Find the strain along [111] under uniaxial stress for which the transverse strain of GaP (zinc blende) equals -0.186 %, within 0.040 %. The calculations use LDA and run in SIESTA 5.4.2. The allowed settings are -2, -1, +1 and +2 %. We cannot run a calculation at any other setting.

First, a run at -1 %. This gives 0.191 %.

The value so far is too high. We know that a crystal that is stretched in one direction usually shrinks across it. So the next setting is +1 %, on the side this points to. It gives -0.181 %.

This meets the target of -0.186 % within the tolerance. The search took two runs.